# InSe (P-6m2): biaxial strain in the (0001) plane needed for a given band gap

Target: band gap of 1.018 eV for InSe (P-6m2), within 0.030 eV. Setting to vary: biaxial strain in the (0001) plane. Calculations with G0W0@PBE in VASP. Relaxation was done separately, with PBE+D3(BJ). We can compute at -2.4, -1.6, -0.8 and 0 % and at no other settings.

First calculation at 0 % gives 0.825 eV. The value from the first run was too low. That run was already at an end of the available settings. So the search moves to the one side left. Next is -1.6 %, with 1.183 eV. A line through the last two points hits the target near -0.86 %. Closest option is -0.8 %. Got 1.008 eV. This is within the tolerance of the target. The search ends.